The question is at which strain along [0001] under uniaxial stress the minimum optical phonon frequency of SiGe (wurtzite) reaches 66 cm⁻¹, within 1 cm⁻¹. I answered it with r2SCAN calculations in the unnamed plane-wave code. For this one, runs can be done at -3.6, -2.4, -1.2 and 0 % and nowhere in between.

I started at 0 %, which gives 78 cm⁻¹.
Too high on the first try, and that try was already at one end of the range. So the remaining candidates all lie on one side, and the next run uses -1.2 %, giving 75 cm⁻¹.
That step went the right way but not far enough, so the next run is further on, at -2.4 %. It gives 71 cm⁻¹.
A linear estimate from the last two runs says about -3.9 %. So the next run is at -3.6 %, the nearest available, giving 66 cm⁻¹.
The result is within the tolerance around the target, which ends the search after four runs.